The question is at which biaxial strain in the (0001) plane the minimum direct gap of Al3Ga5Se8 (P3m1) reaches 0.91 eV, within 0.04 eV. I answered it with PBE+D2 calculations in ABINIT 10.8.3. The crystal structures had been relaxed with PBE+D3(BJ) before these calculations. Settings other than 0, +1, +2 and +3 % cannot be run.

Run one, at 0 %: 1.22 eV. With the first run at the limit of the range giving a value that was too high, every remaining setting lies on one side of it. Next in line was +2 %, which gave 0.77 eV.

A straight line through the last two runs reaches the target at about +1.4 %. The nearest available setting is +1 %, which gives 0.99 eV. No setting reaches the target of 0.91 eV within the tolerance. The target lies between the results for +1 % and +2 %, which are neighbouring settings, but neither result is close enough. The closest is +1 %, at 0.99 eV. A straight line between the two results reaches 0.91 eV at about +1.4 %.